## Target volume per atom within crystals that contain tin

Task: among 10 crystals that contain tin, find one with a volume per atom of 10.0 Å³ to within 1.0 Å³. Candidates are calculated one after another with PW91 in GPAW.

For guidance, the mean atomic mass of each candidate, already known:

```
candidate,structure,mean atomic mass (u)
Cu3Sn,Fm-3m,77.34
TiNiSn,half-Heusler,75.09
Si2Sn,P3m1,58.29
SrCaSn2O6,P4/mmm,46.11
Cs2SnBr6,Fm-3m,95.99
SnSiO4,Cmmm,35.13
Cu2AgSn,F-43m,88.42
SnSb,rock salt,120.23
ZrNiSn,half-Heusler,89.54
Cs2SnI6,Fm-3m,127.33
```

Among crystals that contain tin, a higher mean atomic mass mostly goes with a larger volume per atom in earlier results. We use that to guide the choice.

TiNiSn goes first and gives 17.5 Å³. The last result is above the target, so the search moves to a lower mean atomic mass. SrCaSn2O6, with 46.11 u, gives 13.5 Å³. Too high, so we chose SnSiO4, with a lower mean atomic mass of 35.13 u. It gives 10.2 Å³. So this crystal is the one the search was after. Done after three runs.